The question here is which of 14 crystals that contain antimony has a minimum direct gap of 0.63 eV, within 0.09 eV. The minimum direct gap is calculated one candidate at a time with PBE in CP2K.

The table below gives the formation energy of the candidates, as obtained in earlier calculations.

```
candidate,structure,formation energy (eV/atom)
AlGaSbP,R3m,-0.2564
Al2Ga2Sb3P,P-4m2,-0.1906
TaV2SbO10,P4,-2.0824
Al2InSb2As,Cm,-0.2152
LiSbS2,P-3m1,-0.6267
Li4YSbO6,C2,-2.1423
Zn3WPb3Sb2O14,P321,-1.3113
AlGaBSb3,C222_1,0.1092
GaSbTe3,Cc,-0.1556
Ga8SbP7,Cm,-0.3814
Tl6BiSbO6,Cm,-0.7072
Cu2BiSbS4,P2_1/m,-0.2569
TiCdSbN,P3m1,-0.0832
AgSbTe2,R3m,0.0105
```

In earlier results for crystals that contain antimony, crystals with a higher formation energy were mostly found to have a smaller minimum direct gap. This is taken into account when selecting the next candidate.

The search begins with Zn3WPb3Sb2O14. Its calculated minimum direct gap is 2.49 eV.

That is above the target, so we choose AlGaBSb3, whose formation energy of 0.1092 eV/atom is higher. It gives 0.53 eV.

A straight line through the last two results places the target at a formation energy of about 0.0367 eV/atom. The closest remaining candidate is AgSbTe2 (0.0105 eV/atom), which gives 0.65 eV.

This crystal therefore meets the requirement, which completes the search.